Finding a target minimum direct gap among crystals of four elements

There are 13 crystals of four elements to choose from, and the goal is a minimum direct gap of 2.08 eV within 0.20 eV. Candidates are calculated in turn with HSE06 in VASP. Before these calculations, the structures had been relaxed with PBE. The following list gives the mean atomic mass of each candidate, known in advance.

| candidate | structure | mean atomic mass (u) |
|---|---|---|
| CsRbSn2I6 | P4/mmm | 121.7 |
| KScTeS | R3m | 60.9 |
| Pb4Te2SeS | Pmm2 | 149.4 |
| Zn4CdTe2S3 | R3m | 72.5 |
| Cs2GeSnI6 | P4/m | 121.9 |
| Zn3CdSeS3 | Amm2 | 60.5 |
| Sc2AlInN4 | P2/m | 36.0 |
| ScAlGa2O6 | Cm | 30.7 |
| ScGa3B4O12 | R32 | 24.5 |
| Ti2SnPb3O9 | P-3m1 | 65.3 |
| Al4InBN6 | P3m1 | 26.5 |
| RbKMn2F6 | Fm-3m | 34.8 |
| Ga2InAsP2 | I-4m2 | 65.2 |

Among crystals of four elements, a higher mean atomic mass has mostly gone with a smaller minimum direct gap in earlier results, so the next candidate is chosen accordingly.

1. For Cs2GeSnI6, the first candidate, the result is 1.00 eV.
2. The result is below the target, so I moved to a crystal with a lower mean atomic mass, namely Zn4CdTe2S3 at 72.5 u. It gives 1.25 eV.
3. Too low. The next candidate is Zn3CdSeS3, whose mean atomic mass is lower at 60.5 u, and it gives 2.09 eV.

With this result inside the tolerance, the search is complete after three runs.